Search over 12 crystals of space group P4/mbm. Target density of states near the Fermi level: 0.660 states/eV per atom within 0.020 states/eV per atom. Each candidate is a separate PBEsol calculation in Quantum ESPRESSO.

Known mean nearest-neighbour distances from earlier calculations, listed by candidate:

| candidate | mean nearest-neighbour distance (Å) |
|---|---|
| SrNbO3 | 2.14 |
| OsRe2B2 | 2.13 |
| Hf3Ge2 | 2.68 |
| LaB2C2 | 1.79 |
| FeRe2B2 | 2.08 |
| RuRe2B2 | 2.13 |
| ScB2C2 | 1.70 |
| YB2C2 | 1.75 |
| Ta3Ga2 | 2.55 |
| La2InNi2 | 2.78 |
| Nb3B2 | 2.22 |
| Ta3Cd2 | 2.72 |

Known trend for crystals of space group P4/mbm: mean nearest-neighbour distance and density of states near the Fermi level mostly rise together. The choice of candidates follows this.

Candidate 1 is RuRe2B2. The calculated density of states near the Fermi level is 0.622 states/eV per atom. The result is below the target. Nb3B2 has a larger mean nearest-neighbour distance (2.22 Å) and is tried next. It gives 0.271 states/eV per atom. The result for Nb3B2 moved away from the target, against the rule of thumb. The mean nearest-neighbour distance is not all that counts. The search goes on. Being too low, the result leads to La2InNi2, a candidate with a larger mean nearest-neighbour distance of 2.78 Å. Its calculation gives 0.653 states/eV per atom. The target was 0.660 states/eV per atom. This crystal meets it. No further candidates are needed.